The aim is to find the pressure at which the shortest interatomic distance of MnGaGe (P4/nmm) reaches 2.469 Å, within 0.002 Å. This is determined by calculations with PBEsol in the unnamed plane-wave code. The admissible settings for a run are limited to -2, -1, 0, 0.7, 1.5, 3, 5, 7.5 and 10 GPa.

At -2 GPa, the first run yields 2.494 Å. At this stage the result was too high. It is known that pressure usually brings the atoms closer together. Accordingly, the search moved to -1 GPa, where the calculated value was 2.487 Å. The straight line through the two most recent points crosses the target at about 1.57 GPa. A run at 1.5 GPa, the nearest available setting, gives 2.468 Å. As this is within the tolerance of the target value, no further runs were made. The search required three runs.

The following table gives all runs in order of execution.

| pressure (GPa) | shortest distance (Å) |
|---|---|
| -2 | 2.494 |
| -1 | 2.487 |
| 1.5 | 2.468 |